Target lattice parameter c for Li2TaNbO6 (R3): search over pressure

The aim is to find the pressure at which the lattice parameter c of Li2TaNbO6 (R3) reaches 13.656 Å, within 0.040 Å. This is determined by calculations with PBE in the unnamed code. Runs can be performed at 0, 2.5, 5, 7.5 and 10 GPa, and at no other setting.

At 0 GPa, the first run yields 14.471 Å. It is known that pressure usually shortens the lattice parameters. As the value was too high, the search moved to 2.5 GPa, and the result was 14.214 Å. The linear estimate from the last two runs is about 7.9 GPa. The run is made at 7.5 GPa, the nearest available setting, and gives 13.814 Å. Linear estimation from the last two runs places the target near 9.5 GPa. The closest available setting, 10 GPa, gives 13.656 Å. This meets the target within the tolerance. In total, four runs were needed.